Matching a target minimum direct gap within crystals of three elements

Search among 9 crystals of three elements for a minimum direct gap of 1.1 eV within 0.1 eV, calculating one candidate at a time with PBEsol in the unnamed plane-wave code.

Formation energy for each candidate, from earlier calculations:

\begin{tabular}{lrr}
\hline
candidate & structure & formation energy (eV/atom) \\
\hline
WPbO5 & Amm2 & -1.499 \\
NaZnP & P4/nmm & -0.410 \\
Rb2SeBr6 & Fm-3m & -1.092 \\
YNbO4 & P2/c & -3.250 \\
MgZn4O5 & I4/mmm & -1.641 \\
NaInS2 & Pna2\_1 & -0.872 \\
Mg3ZnO4 & R-3m & -2.417 \\
AgGaS2 & R3m & -0.385 \\
Zn4PbTe5 & R3m & -0.315 \\
\hline
\end{tabular}

Earlier results for crystals of three elements show that those with a higher formation energy mostly have a smaller minimum direct gap. This guides the choice. Beginning with MgZn4O5, the result is 2.5 eV. This is too high, so a crystal with a higher formation energy is taken next: Zn4PbTe5, whose formation energy is -0.315 eV/atom. It gives 1.2 eV. This crystal meets the target of 1.1 eV within tolerance. Search ends.